We want the strain along [110] under uniaxial stress at which SrSnO3 (I4/mcm) has a density of 6.426 g/cm³, to within 0.006 g/cm³, and we find it with r2SCAN calculations in VASP. The possible settings are -3.6, -2.4, -1.2 and 0 %. Runs at other values are not an option.

To begin with, a run at 0 % gives 6.342 g/cm³.

Physics gives a clear hint here, since stretching a crystal usually lowers its density. As the value so far is too low, the next step is -2.4 %, which yields 6.423 g/cm³. This is close enough to the target of 6.426 g/cm³, and the search stops.